### Reaching a target density in Si7GeSn2 (R3m) by varying the biaxial strain in the (0001) plane

The aim is to find the biaxial strain in the (0001) plane at which the density of Si7GeSn2 (R3m) reaches 3.454 g/cm³, within 0.010 g/cm³. Calculations with GFN1-xTB in tblite are used to answer this. Only the settings -3, -1.5, 0, +1.5 and +3 % were available for the runs.

The first run, at 0 %, gives 3.499 g/cm³.

At this point the result is too high. It is known that stretching a crystal usually lowers its density. This points the search toward +1.5 %, where the value is 3.429 g/cm³.

Both neighbouring settings, 0 % and +1.5 %, miss the tolerance, although the target of 3.454 g/cm³ lies between their results. The search therefore reports +1.5 % as the closest, with 3.429 g/cm³. Interpolating linearly between the two results gives an estimate of about +1.0 %.